For Al7Te10 (R32), we search for the biaxial strain in the (10-10) plane that brings the in-plane stress to -0.505 GPa, accepting any result within 0.050 GPa. All runs use PBEsol in VASP. Runs are available at -1, -0.5, +0.5 and +1 % and at no other settings.

A first calculation at -0.5 % returns -0.252 GPa. The value obtained so far is too high. Since more stretching needs more tensile stress, the next run uses -1 %, which gives -0.520 GPa. With this result inside the tolerance, we stop after two runs.